Which of the bismuth-doped crystals that contain germanium has the wanted change in volume per atom

Among 10 bismuth-doped crystals that contain germanium, one with a change in volume per atom of 1.9 %, within 0.2 %, is wanted. Calculations with PBEsol in the unnamed code treat one candidate at a time. Earlier calculations give the distance to the site's neighbours of every candidate. These values are collected in the following table.

```
candidate	crystal structure	defect	mean distance to neighbours (Å)
CaTiGeO5	C2/c	Bi-doped, cell of 32 atoms	2.1021
ZrGeO4	P4/nbm	Bi-doped, cell of 24 atoms	2.1021
Mg2HfGeO6	R3	Bi-doped, cell of 40 atoms	2.2308
Ge4Sn2Te3Se3	Cm	Bi-doped, cell of 36 atoms	3.0567
ZnAg2GeTe4	I-4	Bi-doped, cell of 32 atoms	2.7492
Ni4SiGe	Pmn2_1	Bi-doped, cell of 24 atoms	2.6169
Si11Ge3	Cm	Bi-doped, cell of 28 atoms	2.6731
Cd2SiGeO6	R3	Bi-doped, cell of 40 atoms	2.1962
Zn2Ge2As3P	C2	Bi-doped, cell of 32 atoms	2.7259
Ge7Sn	P3m1	Bi-doped, cell of 32 atoms	2.7090
```

Among bismuth-doped crystals that contain germanium, a larger distance to the site's neighbours has in earlier results mostly gone together with a smaller change in volume per atom. The search draws on this tendency. A first calculation for Bi-doped Ge4Sn2Te3Se3 gives a change in volume per atom of 0.1 %. The next candidate, Bi-doped ZnAg2GeTe4, has a smaller distance to the site's neighbours of 2.7492 Å, since the last result was too low. It gives 0.3 %. Since the value is too low, the next candidate should have a smaller distance to the site's neighbours. For Bi-doped Ni4SiGe (2.6169 Å), the result is 5.0 %. The straight line through the previous two results points to a distance to the site's neighbours of about 2.7042 Å. The nearest candidate left is Bi-doped Ge7Sn, whose distance to the site's neighbours is 2.7090 Å. The result is 1.3 %. A linear estimate gives a distance to the site's neighbours of about 2.6941 Å for the target. Of the candidates left, Bi-doped Si11Ge3 lies closest, at 2.6731 Å. It gives 2.0 %. With this result the target is met within the tolerance. This crystal is the answer, and the search took five runs.